This work finds, by MS2 calculations with GPAW, the biaxial strain in the (001) plane for which the minimum direct gap of Si3SnO8 (Immm) equals 4.57 eV to within 0.04 eV. Prior to these calculations, the geometries were relaxed using PBE. We considered exclusively the values -3, -2, -1 and 0 %.

We start at 0 % and obtain 3.77 eV. Starting from the outermost setting produced a result that was too low. This leaves one side of the range, and -1 % is tried next, giving 4.04 eV. Next comes -3 %, the setting closest to the linear estimate of about -3.0 %. It gives 4.54 eV. Agreement with the target of 4.57 eV is within the tolerance, which concludes the search after three runs.